# Selecting by minimum direct gap among crystals of three elements

The task is to identify, from 15 crystals of three elements, a crystal whose minimum direct gap equals 2.328 eV within 0.200 eV. I proceed candidate by candidate, calculating the minimum direct gap with PBE0@PBE in GPAW. The geometries come from an earlier relaxation with PBEsol.

For each candidate the mean atomic mass is already known. It is listed in the following table.

```
candidate	mean atomic mass (u)
LiGaTe2 (I-42d)	83
MgZn2O3 (C2)	34
Ge2SnO6 (C222)	40
Ba2HfO4 (I4/mmm)	74
GaPO4 (I-4)	27
Al4GaP5 (Cm)	33
GeSnS4 (I-4)	53
LiNbO3 (R3c)	30
K4HgP2 (R-3m)	60
BPO4 (C2)	18
CsPbI3 (cubic perovskite)	144
In2Ge2O7 (C2/m)	44
AlB2N3 (Cmc2_1)	15
YAlSe3 (P6_3/mmc)	71
SiGeO4 (P321)	27
```

My choice is guided by earlier results for crystals of three elements, in which those with a higher mean atomic mass mostly show a smaller minimum direct gap. For Al4GaP5, the first candidate, I obtain 3.461 eV. Since the value exceeds the target, the next candidate should have a higher mean atomic mass. I chose GeSnS4 (53 u) and obtained 3.740 eV. Contrary to expectation, GeSnS4 moves the result away from the target. The mean atomic mass is thus only a partial guide, but I keep to the search. As the value is too high, I went on to Ba2HfO4, whose mean atomic mass of 74 u is higher. The calculation gives 5.947 eV. Against the tendency I had assumed, Ba2HfO4 moves the value away from the target. This shows that the mean atomic mass does not determine everything. The search continues. Since the value exceeds the target, the next candidate should have a higher mean atomic mass. I chose CsPbI3 (144 u) and obtained 2.461 eV. This crystal is the one sought, and four runs were enough to find it.